The strain along [001] under uniaxial stress at which Cu2AuAsSe3S (Cm) reaches a target density

The question is which strain along [001] under uniaxial stress gives Cu2AuAsSe3S (Cm) a density of 6.077 g/cm³, within 0.005 g/cm³. It is answered by calculations with PBE, carried out in VASP 6.6.1. Calculations are available only at the following settings: -3, -1.5, 0, +1.5 and +3 %.

The first run, at +3 %, gives 6.063 g/cm³. As the result to date is too low, and because stretching a crystal usually lowers its density, the search moves to 0 %. This gives 6.100 g/cm³. A straight line through the last two runs reaches the target at about +1.9 %. The nearest available setting is +1.5 %, which gives 6.080 g/cm³. As this falls within the tolerance, the search is complete.